Search over biaxial strain in the (010) plane for a target minimum direct gap in MgCd4Te5 (Imm2)

The aim here is to find the biaxial strain in the (010) plane at which the minimum direct gap of MgCd4Te5 (Imm2) reaches 0.548 eV within 0.020 eV, using PBE calculations in VASP 6.6.1. Runs are available at 0, +1.2, +2.4 and +3.6 % and at no other settings, which means the setting in question can only be one of these.

The first run, at 0 %, gives 0.879 eV. The first run sat at one end of the available settings, and its value came out too high. That left settings on one side only, so the search moved to +2.4 %, which gave 0.673 eV. From a straight line through the last two runs, the target should be reached at about +3.9 %. The next run is therefore made at +3.6 %, the nearest setting available, and gives 0.553 eV. That is close enough to 0.548 eV to fall within the tolerance, and no further runs were needed.